The goal is a volume per atom of 23.279 Å³ for Si7Ge3Sn4 (R3m), within 0.070 Å³. We vary the pressure and calculate with PBEsol in SIESTA. Calculations are available only at 0, 1.5, 3 and 4.5 GPa.

The search begins at 0 GPa, with a result of 24.744 Å³. So far the value is too high. The next setting is 1.5 GPa, chosen because pressure lowers the volume per atom. It gives 24.202 Å³.

A straight line through the last two points meets the target near 4.1 GPa. We take 4.5 GPa, the nearest setting, which gives 23.280 Å³. The tolerance is met, and the search ends here.